This search asks at which biaxial strain in the (001) plane BaNbO3 (cubic perovskite) reaches a mean nearest-neighbour distance of 2.194 Å, within 0.002 Å. Quantum ESPRESSO with PBEsol supplies the values. The available runs use -3, -2, -1 and 0 %, and nothing lies in between.

Starting at 0 %, we find 2.208 Å. So far the value is too high. We know that stretching a crystal usually moves its atoms apart. This points to −2 % as the next setting, and it yields 2.178 Å.

A linear estimate from the last two runs puts the target near −0.9 %. We run the nearest available setting, −1 %, and obtain 2.193 Å. The result falls within the tolerance, which completes the search.